Determination of the share of Ti replaced by Nb required for a target formation energy in HfTi3O8 (C222)

The formation energy of HfTi3O8 (C222) was calculated with VASP at the PBE level for several values of the share of Ti replaced by Nb, until a value of -3.18 eV/atom was reached within 0.02 eV/atom. The available settings are restricted to 0, 33.3, 66.7 and 100 %.

At 33.3 %, a value of -3.05 eV/atom was obtained.

A second run at 0 % was made to determine the direction, since the first value was too high. It yielded -3.18 eV/atom.

Agreement within the tolerance was thereby reached after two runs, and the search was ended.